This section follows a search for the pressure that gives Mg2Ge (antifluorite) a volume per atom of 21.05 Å³, within 0.03 Å³, the volume per atom being calculated with r2SCAN in GPAW 26.7.0. Only the settings 0, 0.5, 1 and 1.5 GPa are open to calculation, which means that the value in question has to be located within this fixed set.

The search opens with a run at 0.5 GPa, which gives 21.39 Å³.

It is known that pressure lowers the volume per atom. With the current value too high, this fixes the side on which the search must continue, and the run with 1 GPa returned 21.21 Å³.

Drawing a straight line through the last two points, one expects the target near 1.44 GPa. The run at 1.5 GPa, the nearest setting to this, yields 21.04 Å³.

This meets the target 21.05 Å³ within the tolerance, which concludes the search after three runs.